At which biaxial strain in the (001) plane does AuCl3 (P2_1/c) reach a volume per atom of 26.66 Å³, within 0.02 Å³? Runs with rev-vdW-DF2 in Quantum ESPRESSO answer this. We can compute at 0, +0.75, +1.5 and +2.25 %, and at no setting in between.

First run at 0 % gives 26.34 Å³. As stretching a crystal usually gives it more volume, a value that is too low calls for a step toward +0.75 %. That run gives 26.51 Å³. A straight line through the last two runs reaches the target near +1.41 %. Nearest available setting +1.5 % gives 26.66 Å³. That meets the target of 26.66 Å³ within tolerance. Search closed after three runs.